This memo tracks a search: for Ga3TeSe2 (single layer), what share of Se replaced by S brings the lattice parameter a to 3.85 Å within 0.01 Å? Each run uses PBE in GPAW 26.7.0. The choice is restricted to the settings we can actually run, which are 0, 25, 50, 75 and 100 %.

Starting point: 100 %, which gives 3.82 Å.
Too low at the very first setting, which was already at the edge of the range. So the search can only continue on one side, and 50 % is the next stop. It returns 3.88 Å.
From the last two runs, a linear estimate lands at about 75 %. The closest setting we can use is 75 %. Result: 3.85 Å.
The search ends here, since this is within the tolerance. Total: three runs.